The task is to find the strain along [0001] under uniaxial stress at which InSe (P-6m2) has a minimum direct gap of 1.386 eV, to within 0.009 eV. The calculations use HSE06+D3 in VASP. The available settings are 0, +0.8, +1.6 and +2.4 %, and no others can be used for a run.

We begin with 0 %, which gives 1.216 eV. With the first run at one end of the range giving too low a value, the search can only continue toward the other end. The next step is +0.8 %, which yields 1.278 eV.

A straight line through the last two runs reaches the target at about +2.19 %. The nearest setting available is +2.4 %, and it gives 1.391 eV. This matches the target of 1.386 eV within the tolerance, so the search stops after three runs.